The aim is the biaxial strain in the (001) plane at which the strain normal to the plane of MgAlMo4 (C2/m) comes to -2.3 %, within 0.2 %. The runs use PBEsol in VASP 6.6.1. Calculations are available only at -2.4, -1.2, +1.2 and +2.4 %.

The first run, at -1.2 %, gives 1.2 %. The current value is too high, and a crystal that is stretched in a plane usually gets thinner across it. This points to +1.2 % as the next setting. It gives -1.1 %. By a linear estimate the target lies at about +2.5 %. The run at +2.4 %, the nearest setting, gives -2.2 %. The value falls within the tolerance, and no further runs are needed.